Calculations with PBE+D3(BJ) in VASP are made one candidate at a time to find which of 9 crystals that contain arsenic has a volume per atom of 12.22 Å³, within 0.50 Å³. The candidates and their known mean atomic mass are as follows.

```
candidate           mean atomic mass (u)
As2Te (P6_3/mmc)                   92.48
In3As (P4/mmm)                    104.85
In3As (Cu3Au type)                104.85
InAs (zinc blende)                 94.87
LaAs (rock salt)                  106.92
NbAs (I4_1md)                      83.91
BAs (P4/mmm)                       42.87
TiAs (P4/mmm)                      61.39
TiAs (P6_3/mmc)                    61.39
```

As a guide, earlier data on crystals that contain arsenic show that the volume per atom is mostly larger for those whose mean atomic mass is higher. For LaAs, the first candidate, the volume per atom comes out as 28.67 Å³. With the result too high, the search turns to a lower mean atomic mass. BAs, with 42.87 u, gives 12.57 Å³. This crystal therefore meets the criterion, and the search stops after two runs.